Search among crystals of four elements for a target longitudinal speed of sound

Task: find which of 11 crystals of four elements has a longitudinal speed of sound of 5.9 km/s, within 0.2 km/s. The longitudinal speed of sound is calculated for one candidate at a time with PBE in Quantum ESPRESSO.

The candidates and their volumes per atom, as obtained in earlier calculations, are listed here.

| candidate | structure | volume per atom (Å³) |
|---|---|---|
| RbKLa2Te4 | C2/m | 40.701 |
| B3SbAsP | P3m1 | 14.645 |
| NaLaAsI | P4/mmm | 31.724 |
| B6Sb3AsP2 | P31m | 15.320 |
| ScAlInN3 | P3m1 | 10.989 |
| YAlGaN3 | Cm | 13.100 |
| ZrTiPb2O6 | P4mm | 14.306 |
| NaLaPI | P4/mmm | 30.448 |
| Na4SeSO8 | F222 | 13.968 |
| LaLuSO2 | P3m1 | 21.748 |
| NaLaSbI | P4/mmm | 35.093 |

Guiding rule, from earlier results for crystals of four elements: the volume per atom and the longitudinal speed of sound mostly move in opposite directions, so a larger volume per atom points to a lower longitudinal speed of sound. Starting with Na4SeSO8, the calculated longitudinal speed of sound is 4.8 km/s. Too low. Moving to a smaller volume per atom, ScAlInN3 (10.989 Å³) is calculated and yields 7.8 km/s. Linear estimate from the last two points: volume per atom about 12.876 Å³. The closest remaining candidate is YAlGaN3, at 13.100 Å³, which yields 7.1 km/s. Status after three runs: no crystal found. The results and the search rule place the volume per atom of the wanted crystal between 13.100 Å³ and 13.968 Å³, and no remaining candidate has a volume per atom there. Closest so far: Na4SeSO8, with 4.8 km/s.